### Matching of a target density within a set of crystals that contain oxygen

Calculations with PBEsol in VASP 6.6.1 are used to find, among 16 crystals that contain oxygen, a crystal whose density equals 4.612 g/cm³ to within 0.200 g/cm³. Only one candidate is calculated at a time.

Known values of the mean atomic mass are collected for every candidate in the table below.

| candidate | mean atomic mass (u) |
|---|---|
| YO (rock salt) | 52.45 |
| TiSi3O8 (R3m) | 21.68 |
| La3TaO7 (Cmcm) | 64.52 |
| MnCoO2 (P-3m1) | 36.47 |
| Sr6Si2SO (C2/m) | 62.99 |
| Mg4Se3O (R3m) | 43.77 |
| K2MgTiO4 (Pmm2) | 26.80 |
| SO3 (Pnma) | 20.01 |
| Ca2MnCoO6 (P4/mmm) | 29.00 |
| BaGe2SnO7 (Imma) | 46.66 |
| TaMnSe2O2 (Cmmm) | 70.97 |
| HfCd2GeO6 (R3) | 57.19 |
| Li8SnPbO8 (Amm2) | 28.30 |
| TiInBi2O6 (Amm2) | 67.66 |
| Li2NbBiO6 (P4/m) | 41.18 |
| LaYO3 (R-3c) | 55.16 |

For crystals that contain oxygen, a higher mean atomic mass has been found in earlier results to go mostly with a higher density, and the selection was guided accordingly. The search is started with La3TaO7, which gives 7.304 g/cm³. With the result above the target, Li2NbBiO6 is selected next for its lower mean atomic mass of 41.18 u. This yields 5.686 g/cm³. The straight line through the latest two results reaches the target near a mean atomic mass of 25.69 u. K2MgTiO4, whose mean atomic mass of 26.80 u is the closest of the remaining candidates, is calculated next and gives 3.545 g/cm³. A straight line through the last two results places the target at a mean atomic mass of about 33.97 u. Of the remaining candidates, MnCoO2 (36.47 u) comes closest and gives 6.956 g/cm³. Assuming a linear relation between the last two points, the target corresponds to a mean atomic mass of roughly 29.82 u. Among the candidates left, Ca2MnCoO6 is closest at 29.00 u, and it yields 4.731 g/cm³. As this value lies within the tolerance of the target, the search among the crystals was concluded with this candidate.